At what pressure does the lattice parameter a of BiPO4 (Cmcm) come to 6.9345 Å, within 0.0100 Å? This is answered by calculations with PBEsol, carried out in GPAW 26.7.0. Within this data set, results can only be looked up at 0, 3, 6 and 12 GPa.

The search starts at 12 GPa, where the result is 6.7865 Å.
We know that pressure usually shortens the lattice parameters. With the value so far too low, the next run is placed at 3 GPa. It gives 6.9412 Å.
The result is within the tolerance, so the search stops here.
If one interpolates between the runs, a value of exactly 6.9345 Å corresponds to about 3.39 GPa.